The volume per atom of Ga4Br7 (R-3m) as a function of biaxial strain in the (0001) plane

We want to find the biaxial strain in the (0001) plane at which Ga4Br7 (R-3m) has a volume per atom of 30.542 Å³, to within 0.080 Å³. The calculations use PBEsol in GPAW 26.7.0. Keep in mind that the runs are limited to -0.75, 0, +0.75 and +1.5 %.

At -0.75 %, the first result is 29.979 Å³. The current value is too low. From physics, stretching a crystal usually gives it more volume, so the search moves on to +0.75 %. The result is 30.754 Å³. A linear estimate from the last two points puts the target near +0.34 %, so we run at 0 %, the closest setting, and get 30.360 Å³. The results for the neighbouring settings 0 % and +0.75 % bracket 30.542 Å³, but both fall outside the tolerance. The nearest is 0 %, at 30.360 Å³. If we interpolate in a straight line, the target sits at about +0.35 %.